This search goes through 14 crystals that contain aluminium, one at a time, until one shows a bulk modulus of 115.93 GPa within 5.00 GPa. Method: PBE in VASP 6.6.1. Earlier calculations give the formation energy of every candidate:

\begin{tabular}{lrr}
\hline
candidate & structure & formation energy (eV/atom) \\
\hline
Al5InP6 & P31m & -0.56 \\
Al2GaInN4 & P-4m2 & -0.74 \\
AlP & R-3m & -0.35 \\
AlH3 & Fd-3m & -0.01 \\
AlInO3 & R3c & -2.23 \\
Al3CoRh2 & P-3m1 & -0.90 \\
Al2GaInO6 & R3 & -2.31 \\
Al3As2P & P3m1 & -0.53 \\
Al4SbAsP2 & P-42m & -0.42 \\
AlGaAu & half-Heusler & -0.33 \\
Ti2AlGa & Cmmm & -0.44 \\
Al2CuAg & Pmm2 & -0.07 \\
Al2Pt & antifluorite & -0.89 \\
Al2O3 & C2/m & -3.01 \\
\hline
\end{tabular}

In crystals that contain aluminium, formation energy is a useful guide, since earlier results mostly pair a higher formation energy with a lower bulk modulus. First candidate: Al2O3, with a bulk modulus of 185.66 GPa. That is too high, so the next candidate should have a higher formation energy: AlInO3, with −2.23 eV/atom, which gives 167.47 GPa. The last two results give a linear estimate of about −0.02 eV/atom for the formation energy. Among the remaining crystals AlH3 is closest, at −0.01 eV/atom. It gives 34.05 GPa. Since the value is too low, Al3CoRh2 is tried next for its lower formation energy of −0.90 eV/atom. It gives 189.57 GPa. A straight line through the last two results puts the target at a formation energy of about −0.48 eV/atom. Of those left, Ti2AlGa comes nearest (−0.44 eV/atom) and gives 116.09 GPa. The search ends here, with this crystal as the answer.